# Cd4TeSe2S (P3m1): biaxial strain in the (0001) plane required for a given strain normal to the plane

Calculations with PET-OMAD-S in UPET are used to find the biaxial strain in the (0001) plane at which the strain normal to the plane of Cd4TeSe2S (P3m1) equals 0.75 % to within 0.20 %. No settings other than -2, -1, +1 and +2 % can be run.

Starting at +1 %, the result is -0.87 %.

Status: the value is too low. It is known that a crystal that is stretched in a plane usually gets thinner across it. Setting -1 % lies on the side this indicates, and its result is 0.88 %.

That meets the target of 0.75 % within the set tolerance, so no further runs are needed.

From the runs, the setting for exactly 0.75 % is estimated by interpolation at about -0.85 %.